## Results of the formation energy search over crystals of space group C2

Here is the search for a formation energy of −0.3414 eV/atom, within 0.0700 eV/atom, among 11 crystals of space group C2. Each candidate was calculated in turn with r2SCAN in VASP.

For each candidate, the mean nearest-neighbour distance is known from previous calculations:

| candidate | mean nearest-neighbour distance (Å) |
|---|---|
| Mg2Hg2Ge3PbAs8 | 2.50 |
| Zn2Si2As3P | 2.33 |
| ZnAlInTe2S2 | 2.42 |
| TaVMo8Si3Ge3 | 2.54 |
| TiC3O8 | 1.41 |
| Al2In4B2Sb3As5 | 2.38 |
| Mg3Zn3Al4N8 | 1.94 |
| Zr6TiGeO16 | 1.96 |
| Zr3Ge3N8 | 1.89 |
| Nb4As3N | 2.46 |
| Zr2HfTiS6O2 | 2.21 |

Earlier results for crystals of space group C2 show that those with a larger mean nearest-neighbour distance mostly have a higher formation energy as well, so I used that to guide the choice.

1. Starting with ZnAlInTe2S2, I got a formation energy of −0.7457 eV/atom.
2. With the result too low, TaVMo8Si3Ge3 came next because of its larger mean nearest-neighbour distance (2.54 Å). It gave −0.2999 eV/atom.

That puts it within the tolerance, so I stopped the search with this crystal.